The aim was to find, among 9 crystals that contain arsenic, a crystal with a density of 9.26 g/cm³ within 0.10 g/cm³. Calculations used PBEsol in GPAW 26.7.0, one candidate after another.

The known mean atomic mass of every candidate is listed below.

<table>
<tr><th>candidate</th><th>structure</th><th>mean atomic mass (u)</th></tr>
<tr><td>Hf3As4</td><td>C2/m</td><td>119.31</td></tr>
<tr><td>Ca3TiAs2C</td><td>P-6m2</td><td>47.14</td></tr>
<tr><td>Mg4AgAs3</td><td>P-6m2</td><td>53.73</td></tr>
<tr><td>BaFe2As2</td><td>I4/mmm</td><td>79.77</td></tr>
<tr><td>ZnGeAs2</td><td>P-4m2</td><td>71.96</td></tr>
<tr><td>Cs2LiAsI6</td><td>P4/mmm</td><td>110.91</td></tr>
<tr><td>Ga3InAs4</td><td>Cc</td><td>77.96</td></tr>
<tr><td>Al2Ga3InAs6</td><td>Cm</td><td>68.96</td></tr>
<tr><td>Ga2InSbAs2</td><td>P3m1</td><td>87.64</td></tr>
</table>

Among crystals that contain arsenic, a higher mean atomic mass mostly goes with a higher density, according to earlier results. This trend guided the search. For Ga2InSbAs2, the first candidate, the density is 5.48 g/cm³. The value is too low. The next candidate, Hf3As4, has a higher mean atomic mass of 119.31 u and gives 9.30 g/cm³. This crystal meets the target of 9.26 g/cm³, and the search ends.